I look for the strain along [010] under uniaxial stress at which the mean nearest-neighbour distance of Cs2Pb2Br3Cl3 (Pmmm) comes to 3.0865 Å, within 0.0004 Å, using PBEsol in GPAW. I could only run the calculations at 0, +0.8, +1.6 and +2.4 %.

I start at 0 %, which gives 3.0842 Å. So far the result is too low, and stretching a crystal usually moves its atoms apart. I therefore tried +1.6 % next and got 3.0895 Å. A linear estimate gives about +0.69 %. The nearest setting to that is +0.8 %, where the result is 3.0868 Å. It meets the target of 3.0865 Å within the tolerance, so I made no further runs.